### Matching a target density within crystals of four elements

We search 12 crystals of four elements for a density of 6.78 g/cm³ within 0.10 g/cm³, computing one candidate at a time with SevenNet-l3i5 in SevenNet.

For each candidate you already know the mean atomic mass, as listed here.

| candidate | mean atomic mass (u) |
|---|---|
| TiTaAl4Ni2 (Pmm2) | 57 |
| PdPtSiGe (Pm) | 101 |
| LuAlSi2O7 (C2/c) | 34 |
| Al4CoNi2Rh (Pmmm) | 48 |
| Ba2SrHf3O9 (P-3m1) | 69 |
| LuScTi2O7 (C2/c) | 39 |
| VCo2MoSi2 (P-4m2) | 53 |
| ScAlGa2N4 (Pm) | 33 |
| MgHgTeSe (Pmm2) | 108 |
| La4B2N2O3 (Cm) | 59 |
| Al2In3As3P2 (Cm) | 69 |
| LaYMn2O6 (P-3m1) | 43 |

We pick candidates with a simple rule that holds for crystals of four elements: a higher mean atomic mass usually comes with a higher density. Al4CoNi2Rh comes first, with a density of 6.42 g/cm³. That is too low, so the next candidate has a higher mean atomic mass: VCo2MoSi2, with 53 u. It gives 6.43 g/cm³. Too low, so you choose TiTaAl4Ni2, whose mean atomic mass is higher at 57 u. The calculation gives 6.60 g/cm³. The value is too low. Next is La4B2N2O3, whose mean atomic mass of 59 u is higher, and the result is 6.77 g/cm³. The value is close enough to 6.78 g/cm³, so this crystal is the answer.